Runs with PBE+D3(BJ) in Quantum ESPRESSO are used to find the pressure at which MgHgCl4 (P-4m2) has a density of 4.37 g/cm³, to within 0.04 g/cm³. Calculations are available only at the following settings: 0, 1, 2 and 4 GPa.

The first run, at 4 GPa, gives 4.61 g/cm³. Because pressure raises the density, a value that is too high points the search towards 1 GPa, where the result is 4.23 g/cm³. A linear estimate from the last two runs puts the target at about 2.1 GPa. The closest setting available is 2 GPa, and it gives 4.38 g/cm³. That is close enough to 4.37 g/cm³, and no further runs are made. In total three runs were needed.